### Search over pressure for a given mean nearest-neighbour distance of Al2GaInO6 (R3)

Using SIESTA 5.4.2 with WC, a series of runs is made to locate the pressure at which the mean nearest-neighbour distance of Al2GaInO6 (R3) matches 1.909 Å to within 0.001 Å. The set of permitted settings is limited to 0, 2.5, 5 and 7.5 GPa, and any run must use one of these.

The first run, at 2.5 GPa, gives 1.917 Å. The value so far is too high. Since pressure usually brings the atoms closer together, the next setting lies on the side this indicates, and 5 GPa gives 1.909 Å. That lies within tolerance of the target of 1.909 Å, and the search stops after two runs.